## Searching crystals that contain selenium for a target transverse speed of sound

Which of 15 crystals that contain selenium has a transverse speed of sound of 2.049 km/s, within 0.040 km/s? We calculate the transverse speed of sound for one candidate at a time, with PET-OMat-S+D3(BJ) in UPET. Earlier calculations give the volume per atom of each candidate. The table lists them.

```
candidate    structure  volume per atom (Å³)
CsRbK2Se6           Cm                 32.42
Zn4Te3Se         P-43m                 26.79
FeSeS             P2/m                 14.72
Zn5Te3Se2        I-4m2                 25.93
K8Se3S           Pm-3m                 35.80
Zn3CdTe2Se2       P3m1                 26.91
Cd3HgTe2SeS         Cm                 30.72
NaIn2AgSe4         I-4                 28.92
Zn2TeSe           P3m1                 25.46
Hg2SeS              Cc                 27.72
Na2MgSe2          Ibam                 24.41
Mg5TeSeS3         Imm2                 24.83
ZnGa4CdSe8          C2                 24.66
Zn2TeSe             Pm                 25.33
BeCd5SeS5           Cm                 23.52
```

The choice follows a trend from earlier results for crystals that contain selenium: a larger volume per atom mostly comes with a lower transverse speed of sound. Mg5TeSeS3 goes first. It gives 2.314 km/s. This is too high. So we pick a crystal with a larger volume per atom: Zn4Te3Se, with 26.79 Å³. It gives 1.944 km/s. The linear estimate gives a volume per atom of about 26.23 Å³. Of the crystals left, Zn5Te3Se2 lies nearest, at 25.93 Å³. We get 2.050 km/s. This crystal fits the target of 2.049 km/s. We end the search here.